The aim is to find the strain along [0001] under uniaxial stress at which MgCo6P4 (P-6m2) attains a mean nearest-neighbour distance of 2.265 Å, to within 0.001 Å. Calculations with LAK in VASP provide the answer. Only the settings -1, 0, +1 and +2 % enter the calculations, so the answer must come from among them.

The first run, at 0 %, gives 2.270 Å. This is too high, and a single run does not show which way to go, so a second run follows at +2 %. It gives 2.262 Å. Drawing a straight line through the two latest results puts the target near +1.2 %. At +1 %, the closest setting on offer, the result is 2.267 Å. Neither +1 % nor +2 % brings the result within the tolerance, although the target of 2.265 Å lies between their values. The search therefore reports +1 % as the closest, with 2.267 Å, and estimates from a straight line between the two that the target lies at about +1.4 %.